### Which of the films with (11-20) faces has the wanted ionisation energy?

Among 12 films with (11-20) faces, we look for one with an ionisation energy of 5.2 eV, within 0.1 eV. The ionisation energy is calculated with LDA using SIESTA, for one candidate after another. The crystal structures were relaxed beforehand with PBEsol, a different method from the one used for these values. Earlier calculations already give the band gap of each candidate, as listed in the table below.

```
candidate          crystal structure              film  band gap (eV)
AlGa2In2P5(11-20)                R3m             6.0 Å          0.483
LiNbO3(11-20)                    R3c            10.3 Å          3.003
AlGaO3(11-20)                    R3c             4.9 Å          1.991
Si5Ge4C(11-20)                   R3m             3.8 Å          0.593
GaInP2(11-20)                   P3m1             6.0 Å          1.007
Y2ScAlN4(11-20)                  R3m             6.5 Å          1.197
Al2TeC(11-20)                    R3m             7.2 Å          0.758
LiNbS3(11-20)                    R-3             9.2 Å          0.768
Ge(11-20)                   P6_3/mmc  10.0 Å, H-capped          1.131
Al2O3(11-20)                     R-3             7.2 Å          3.437
GeSnSeS(11-20)                   R3m             6.0 Å          0.478
Cd2TeSe(11-20)                  P3m1             6.7 Å          1.824
```

For films with (11-20) faces, a larger band gap has mostly gone together with a higher ionisation energy in earlier results. We use this to decide which candidate to try. The first candidate is GeSnSeS(11-20), with an ionisation energy of 4.7 eV. As the value falls short of the target, a crystal with a larger band gap is chosen next. This is LiNbS3(11-20), at 0.768 eV, and the result is 6.4 eV. A straight line through the last two results puts the target at a band gap of about 0.563 eV. Of the remaining candidates, Si5Ge4C(11-20) comes nearest, with 0.593 eV, and gives 5.2 eV. With this result the search ends: this crystal is the one that was looked for.